Which of 12 crystals that contain barium reaches a volume per atom of 42.542 Å³, within 0.700 Å³? Candidates are calculated one after another with PET-MAD-S 1.6 in UPET.

Known mean atomic mass for all candidates is listed below.

| candidate | mean atomic mass (u) |
|---|---|
| Ba4SrAl9 (R3m) | 62.84 |
| BaSr2Sc2S6 (I4mm) | 54.08 |
| Ba2VBiN4 (P4mm) | 73.83 |
| BaPb (Cmcm) | 172.26 |
| BaCaTi2O6 (Amm2) | 36.91 |
| Ba2ZrTiO6 (Amm2) | 50.97 |
| BaZrB2O6 (R-3) | 34.62 |
| Ba2AuPtAs2 (P-6m2) | 136.09 |
| BaMoO3 (cubic perovskite) | 56.26 |
| BaSrSn6 (Fm-3m) | 117.15 |
| Ba2Cd2BiAsF2 (P4mm) | 102.67 |
| BaZn2Si2 (Imm2) | 64.85 |

In earlier results for crystals that contain barium, the mean atomic mass and the volume per atom mostly rise together. A candidate with a higher mean atomic mass is therefore expected to have a larger volume per atom.

First run: Ba2VBiN4, giving 17.751 Å³.

To raise the value, BaPb (mean atomic mass 172.26 u, so higher) is tried: 42.099 Å³.

The target is met within the tolerance, and this crystal ends the search.